Crystals of space group Pmmm that contain silicon screened for a prescribed density of states near the Fermi level

This section describes a search among 12 crystals of space group Pmmm that contain silicon for a density of states near the Fermi level of 0.624 states/eV per atom, with a tolerance of 0.005 states/eV per atom. Calculations are performed with SCAN in VASP, one candidate at a time. Prior to these calculations, all structures were relaxed with PBE. For all candidates, the mean atomic mass is available in advance, as listed below.

| candidate | mean atomic mass (u) |
|---|---|
| TiNbSi2 | 49.24 |
| Zr3NbSi4 | 59.86 |
| Hf2TiMoSi4 | 76.64 |
| Cu3SiTe | 69.26 |
| Ta2ZnSi | 113.84 |
| TiVSi2 | 38.74 |
| ZrTiSi2 | 48.82 |
| Ti3TaSi2Ge2 | 65.75 |
| TiTaSi2 | 71.25 |
| Ti2SiGe | 49.11 |
| Ta3NbSi4 | 93.51 |
| Ti3NbSi4 | 43.61 |

For crystals of space group Pmmm that contain silicon, it is known from earlier results that a higher mean atomic mass is mostly accompanied by a lower density of states near the Fermi level. This trend is used to select the next candidate.

The first candidate is Ti2SiGe, for which a density of states near the Fermi level of 0.536 states/eV per atom is obtained. This result is below the target, so a crystal with a lower mean atomic mass is taken next: TiVSi2, whose mean atomic mass is 38.74 u. It gives 0.624 states/eV per atom. The target is thereby met within the tolerance, and this crystal is taken as the one looked for.